The task is to find, among 11 films that contain titanium, one with an ionisation energy within 0.08 eV of 6.29 eV. Each candidate requires a separate PBEsol calculation in GPAW. Crystal structures were relaxed beforehand with PBE. The table lists the band gap of each candidate as obtained in earlier calculations.

| candidate | crystal structure | film | band gap (eV) |
|---|---|---|---|
| Ti2Ge3O10(001) | – | 7 Å, Ti at the surface | 1.39 |
| TiGe2O6(001) | C2 | 5.9 Å | 2.78 |
| TiSnO4(100) | Cmmm | 10.0 Å | 0.82 |
| ZrTiO4(001) | – | 8 Å, O at the surface | 2.45 |
| ZrHfTi2O8(100) | I-4m2 | 10.2 Å | 2.85 |
| TiO2(001) | P4_2/mnm | 5.9 Å | 2.70 |
| TiSnPb2O6(100) | I4/m | 11.4 Å | 1.89 |
| HfTiO4(100) | P-42_1m | 4.8 Å | 3.49 |
| Ti2SO3(100) | – | 9 Å, S at the surface | 0.17 |
| TiSiO4(100) | Cmmm | 6.3 Å | 2.96 |
| Zr3Ti3Se4O8(001) | – | 8 Å, Se at the surface | 0.99 |

For films that contain titanium, earlier results indicate that the ionisation energy is mostly higher where the band gap is larger. The search uses this as a guide.

TiSiO4(100) is calculated first. Its ionisation energy is 7.80 eV. Since the value lies above the target, Zr3Ti3Se4O8(001) is chosen for its smaller band gap of 0.99 eV. It yields 6.20 eV. The result falls short of the target. The next candidate has a larger band gap: TiSnPb2O6(100) (1.89 eV), giving 5.90 eV. The result for TiSnPb2O6(100) does not follow the rule of thumb and moves away from the target. The band gap alone does not govern the outcome. The search continues. Since the value lies below the target, ZrTiO4(001) is chosen for its larger band gap of 2.45 eV. It yields 6.26 eV. The tolerance is met, and this crystal is the one looked for. The search took four runs.